# Screening indium-doped crystals by maximum gap near the Fermi level

Among 11 indium-doped crystals, the aim is one with a maximum gap near the Fermi level of 0.8 eV, within 0.1 eV. Candidates are calculated one after another with PBEsol in VASP.

The distance to the site's neighbours for each candidate, from earlier calculations:

```
candidate   crystal structure                                                               defect  mean distance to neighbours (Å)
HfZn2SnO6                  R3                                           In-doped, cell of 40 atoms                           2.1124
Mg3CdS4                   R3m  In-doped, −1.5% biaxial strain in the (111) plane, cell of 32 atoms                           2.6225
Zn2SeS                   P3m1                                           In-doped, cell of 36 atoms                           2.6223
CdSiAs2                 I-42d                                           In-doped, cell of 32 atoms                           2.6599
GaAlSb2                    Pm                                           In-doped, cell of 24 atoms                           2.7769
Si3Ge3N8                 Imm2                                           In-doped, cell of 28 atoms                           2.1400
Al4GaN5                   R3m                                           In-doped, cell of 40 atoms                           2.0814
TiNF                   I4_1md                                           In-doped, cell of 30 atoms                           2.1282
Zn2TeS                    R3m                                           In-doped, cell of 28 atoms                           2.7561
Sc3Al2GaN6                 Cm                                           In-doped, cell of 24 atoms                           2.1381
FeBO3                    R-3c                                           In-doped, cell of 40 atoms                           2.1378
```

Earlier results for indium-doped crystals show that those with a larger distance to the site's neighbours mostly have a smaller maximum gap near the Fermi level. I used this to choose the candidates.

First candidate: In-doped GaAlSb2, giving 0.4 eV.

The result is below the target, so I took In-doped Mg3CdS4, with a smaller distance to the site's neighbours of 2.6225 Å. It gives 2.1 eV.

A straight line through the last two results puts the target at a distance to the site's neighbours of about 2.7406 Å. Of those left, In-doped Zn2TeS comes nearest (2.7561 Å), and it gives 0.8 eV.

So this crystal is the one that was wanted, and no further candidates need to be checked.